Question: which of these 15 crystals that contain hydrogen reaches a maximum zone-centre phonon frequency without LO shift of 3768 cm⁻¹, within 100 cm⁻¹? I answer it by calculating candidates one by one with PBEsol in the unnamed plane-wave code.

Here is the mean nearest-neighbour distance of each candidate as known from earlier calculations.

| candidate | mean nearest-neighbour distance (Å) |
|---|---|
| Ca2AsH (P4/mmm) | 2.522 |
| Ba2ZnH6 (I4/mmm) | 2.139 |
| Ag2HIO (Pnma) | 1.826 |
| KZnInH6 (P-6m2) | 1.804 |
| Li2HIO (Pnma) | 1.679 |
| ScVH2 (Pmmm) | 1.823 |
| ZnH4SN2 (P2_1) | 1.326 |
| ScCrH2 (Pmmm) | 1.813 |
| Ca2AsH3O6 (P-62m) | 1.451 |
| Ca2PH3O6 (P-62m) | 1.404 |
| SrCdSnH2 (P3m1) | 2.041 |
| MgZnH3F (Amm2) | 1.830 |
| ThV2H2 (P6/mmm) | 2.097 |
| SrCaH4 (Pmn2_1) | 2.335 |
| MgHgH3F (Amm2) | 1.896 |

Among crystals that contain hydrogen, a larger mean nearest-neighbour distance has mostly gone with a lower maximum zone-centre phonon frequency without LO shift in earlier results, and this guides my choice.

I begin with Ca2AsH and get a maximum zone-centre phonon frequency without LO shift of 864 cm⁻¹. Too low. I move to a smaller mean nearest-neighbour distance and choose Li2HIO (1.679 Å), which gives 3499 cm⁻¹. A straight line through the last two results puts the target at a mean nearest-neighbour distance of about 1.593 Å. Of the crystals left, Ca2AsH3O6 comes nearest (1.451 Å), and it gives 3710 cm⁻¹. The result is within the tolerance, so this is the crystal I wanted.